For MgGe2SnN4 (Cm), the lattice parameter c should reach 4.9541 Å, within 0.0080 Å. The task is to find the pressure at which this happens. Each run is a PBEsol calculation in VASP 6.6.1. The calculations can only be done at 0, 5, 10 and 20 GPa.

A first run is made at 5 GPa. It gives 5.0631 Å.

So far the result is too high. Since pressure usually shortens the lattice parameters, the next setting should be 20 GPa. The run with 20 GPa gives 4.9487 Å. This result is within the tolerance of the target. The search ends here.